# Matching a wanted shear modulus within a set of crystals of space group P1 that contain lead

Among 13 crystals of space group P1 that contain lead, we look for one with a shear modulus of 27.1 GPa, to within 1.0 GPa. Calculations use PET-OMat-S in UPET, one candidate per run.

From earlier calculations, the formation energy of each candidate is already known:

\begin{tabular}{lr}
\hline
candidate & formation energy (eV/atom) \\
\hline
Si3Ge5SnPb & 0.10 \\
PtPb3P2 & -0.01 \\
Ba4SnPb3S8 & -1.32 \\
SiSn6Pb5 & 0.19 \\
Si3Ge2Sn2PbC4 & 0.62 \\
La12Mg2InPb & -0.16 \\
SiGe2Pb & 0.21 \\
Si3Ge2SnPb2C4 & 0.63 \\
SiGe10Pb & 0.19 \\
Si4Ge6SnPb & 0.11 \\
Ba4Sn3PbS8 & -1.31 \\
SiPb11 & 0.10 \\
Si6PbC & 0.29 \\
\hline
\end{tabular}

Earlier results for crystals of space group P1 that contain lead show that those with a higher formation energy mostly have a higher shear modulus. We use this to guide the choice.

1. Candidate one: Si6PbC. Result: 46.6 GPa.
2. The last value is too high. A lower formation energy points to La12Mg2InPb, at -0.16 eV/atom, which gives 13.8 GPa.
3. Following a straight line through the last two points, we look for a formation energy near 0.02 eV/atom. That leads to PtPb3P2 (-0.01 eV/atom), with a result of 15.7 GPa.
4. That's too low, so next is a crystal with a higher formation energy: SiGe2Pb, at 0.21 eV/atom. It gives 26.4 GPa.

After four runs, SiGe2Pb turns out to meet the target, with a value of 26.4 GPa.